Thickness of a film with (110) faces and the density of states near the Fermi level of MnAlCo2 (Heusler)

The task is to find the thickness of a film with (110) faces that brings the density of states near the Fermi level of MnAlCo2 (Heusler) to 1.019 states/eV per atom. A deviation of up to 0.020 states/eV per atom is accepted. We use PBEsol in the unnamed code. We can compute results at 4, 6, 8 and 9.9 Å, and at no other setting.

At 8 Å, the first run yields 0.953 states/eV per atom. This lies below the target. To learn which way to go, a second run follows at 9.9 Å. It yields 0.895 states/eV per atom. That step made things worse. The next run is on the other side, at 6 Å, and gives 1.010 states/eV per atom. This is within the tolerance, and the search ends.